Among 12 crystals of space group P-6m2, one is to be found whose Fermi velocity equals 8.5 ×10⁵ m/s within a tolerance of 0.2 ×10⁵ m/s. The candidates are calculated one after another, with WC in FLEUR. The geometries were taken from an earlier relaxation carried out with PBEsol.

Values of mean atomic mass, already available for all candidates, are listed here.

\begin{tabular}{lr}
\hline
candidate & mean atomic mass (u) \\
\hline
ZrTaC2 & 74.05 \\
Mo2AsP & 74.45 \\
Co3Cu & 60.09 \\
Cu2AuSn & 110.69 \\
Cu3Pt & 96.43 \\
VWC2 & 64.70 \\
MnFe3 & 55.62 \\
TiMoN2 & 42.96 \\
TiAlW & 86.23 \\
MgCuSe2 & 61.45 \\
W2SiGe & 117.10 \\
Al3Rh & 45.96 \\
\hline
\end{tabular}

Earlier results for crystals of space group P-6m2 show that those with a higher mean atomic mass mostly have a higher Fermi velocity. This is used to guide the choice of the next candidate. A first calculation is made for Mo2AsP, giving 5.7 ×10⁵ m/s. Since the result falls short of the target, the next candidate should have a higher mean atomic mass. Cu2AuSn is chosen (110.69 u), and 9.6 ×10⁵ m/s is obtained. The linear estimate from the last two results is a mean atomic mass of about 100.47 u. Since Cu3Pt, at 96.43 u, is the closest candidate remaining, it is calculated next, giving 8.4 ×10⁵ m/s. The crystal sought has thus been found, after three runs.